# Transverse strain of Ba2AgSbO6 (I4/m) as a function of strain along [001] under uniaxial stress

At which strain along [001] under uniaxial stress does the transverse strain of Ba2AgSbO6 (I4/m) reach 0.6 %, within 0.1 %? This is determined by calculations with HSE06 in the unnamed plane-wave code. No settings other than -2.4, -1.2, +1.2 and +2.4 % were considered in the calculations.

At +2.4 %, the first run yields -0.6 %. The next run used +1.2 %, which gave -0.3 %. This setting was chosen on the side indicated by physics, since a crystal that is stretched in one direction usually shrinks across it and the preceding value was too low. The target is estimated at about -2.4 % by a straight line through the two latest runs. The nearest setting that can be used is -2.4 %, and it gives 0.6 %. This value lies within the tolerance, so the search was concluded after three runs.